The aim here is to find the pressure at which AlInAs2 (R3m) has a mean nearest-neighbour distance of 2.4755 Å, within 0.0040 Å, using PBEsol calculations in VASP 6.6.1. The permitted settings are fixed at 0, 2, 4 and 8 GPa, and no other values can be requested.

Starting at 0 GPa gives a value of 2.5002 Å.

At this point the result is too high. It is known that pressure usually brings the atoms closer together, so the search moves to 2 GPa, obtaining 2.4764 Å. At 2 GPa the result, 2.4764 Å, lies within tolerance of the target of 2.4755 Å, and the search ends after two runs.